### Picking one of the crystals that contain aluminium by its effective hole mass

Which of 10 crystals that contain aluminium has an effective hole mass of 0.169 mₑ, give or take 0.030 mₑ? To answer this, we calculate the effective hole mass of one candidate after another, using LDA in VASP 6.6.1. From earlier calculations we know the band gap of each candidate, and these values are collected in the table that follows.

```
candidate                  band gap (eV)
AlGaS3 (R3c)                         1.6
GaAlAs2 (P-4m2)                      1.0
Al4GaP5 (Imm2)                       1.4
Al2S3 (R-3c)                         2.3
Sc2AlGa2N5 (R3m)                     0.6
Al3InO6 (R3)                         3.8
Al3Ga2P5 (R3m)                       1.3
ScAl2BiO6 (I-42m)                    2.7
Al5AsP4 (R3m)                        1.2
ScAlO3 (cubic perovskite)            1.4
```

The choice of candidates is guided by earlier results for crystals that contain aluminium, in which a larger band gap mostly comes with a larger effective hole mass.

We start with AlGaS3, whose effective hole mass comes out as 0.587 mₑ.

Too high. A crystal with a smaller band gap should bring us closer, so we try GaAlAs2 with 1.0 eV, which gives 0.160 mₑ.

That makes this crystal the one sought, and no further candidates need to be checked.